Question: which of the 13 crystals that contain magnesium has a band gap of 4.5 eV, within 0.2 eV? I calculate the band gap with HSE06@PBE in GPAW, one candidate at a time. The geometries come from an earlier relaxation with LDA.

For all candidates the mean atomic mass is known beforehand, as listed here:

```
candidate       structure  mean atomic mass (u)
MgZn2Te3             Imm2                    90
MgS              P4_2/mnm                    28
Mg2GeSnO6              R3                    34
LiMgBi       half-Heusler                    80
MgZnO2                 Cm                    30
MgCd2HgTe4             Pm                   120
MgZn2CdO4          P4/mmm                    41
MgSiO3               C2/c                    20
MgSn2I3Br3          P-31m                    98
MgZn2S3                Cm                    42
MgZn3Cd2Se6          P31m                    77
Mg3ZnSe4           P4/mmm                    57
Mg3SeS2             P-3m1                    36
```

Earlier results for crystals that contain magnesium show that those with a higher mean atomic mass mostly have a smaller band gap. I use this to choose the next candidate.

First candidate: MgZn2S3. Its band gap comes out as 3.8 eV.

Below target, so I go to MgS, with a lower mean atomic mass of 28 u, and get 4.6 eV.

That is the one. I stop here.